The task is to find the pressure at which Ag2Se (Pn-3m) has a band gap of 1.632 eV, within 0.004 eV. Calculations with PW91, run in Elk, provide the answer. The structures themselves come from an earlier relaxation with LDA. The available runs cover 0, 0.5, 1 and 1.5 GPa and nothing in between.

At 0 GPa, the first calculation yields 1.581 eV. With the first run at an extreme setting already falling short, the search can move in one direction only. It continues with 0.5 GPa and obtains 1.607 eV. Drawing a straight line through the last two points puts the target near 0.98 GPa. The closest setting we can use is 1 GPa, and it yields 1.634 eV. With the target reached within the tolerance, no further runs are needed. In total the search took three runs.